**Selecting from crystals with the half-Heusler structure that contain tin by elastic constant C44**

Out of 10 crystals with the half-Heusler structure that contain tin, one with an elastic constant C44 of 58 GPa is sought, within 1 GPa. Each candidate is calculated in turn with PET-OMAD-S in UPET. Previous calculations provide the mean nearest-neighbour distance for all candidates:

| candidate | mean nearest-neighbour distance (Å) |
|---|---|
| ZrPdSn | 2.7303 |
| MgAuSn | 2.7764 |
| HfNiSn | 2.6165 |
| MgZnSn | 2.7462 |
| ScAgSn | 2.7809 |
| MgAgSn | 2.7903 |
| HfPdSn | 2.7198 |
| LiMgSn | 2.7554 |
| ScAuSn | 2.7778 |
| ScCuSn | 2.6620 |

Earlier results for crystals with the half-Heusler structure that contain tin show that those with a larger mean nearest-neighbour distance mostly have a lower elastic constant C44. This guides the choice of the next candidate.

1. First comes MgZnSn, with an elastic constant C44 of 25 GPa.
2. The result is below the target. A crystal with a smaller mean nearest-neighbour distance is next, HfNiSn at 2.6165 Å, and it gives 62 GPa.
3. That is too high, so the next candidate has a larger mean nearest-neighbour distance: HfPdSn, with 2.7198 Å. It gives 58 GPa.

This crystal meets the target, which ends the search after three runs.